**Screening crystals of two elements by longitudinal speed of sound**

Sought is a crystal among 13 crystals of two elements whose longitudinal speed of sound lies within 0.3 km/s of 9.8 km/s. Calculations use vdW-DF-cx in SIESTA, one candidate after another. Earlier calculations give the following values of mean nearest-neighbour distance for the candidates.

| candidate | structure | mean nearest-neighbour distance (Å) |
|---|---|---|
| NbIr3 | Cu3Au type | 2.752 |
| VRu | CsCl type | 2.584 |
| HfN | rock salt | 2.260 |
| ScIn3 | Cu3Au type | 3.168 |
| SiC | zinc blende | 1.901 |
| ScN | rock salt | 2.241 |
| NbMo2 | Fmmm | 2.713 |
| ZrN | rock salt | 2.286 |
| GeS2 | I-42d | 2.272 |
| TiN | rock salt | 2.113 |
| NbRh3 | Cu3Au type | 2.729 |
| Mg2Si | antifluorite | 2.767 |
| HfIr3 | Cu3Au type | 2.783 |

Guide for the choice: in earlier results for crystals of two elements, the longitudinal speed of sound is mostly lower where the mean nearest-neighbour distance is larger.

The search begins with NbMo2, which gives 6.3 km/s.

That is too low, so a crystal with a smaller mean nearest-neighbour distance comes next: ScN, with a mean nearest-neighbour distance of 2.241 Å. It gives 9.9 km/s.

Here the crystal meets the target of 9.8 km/s, and no further candidates need checking.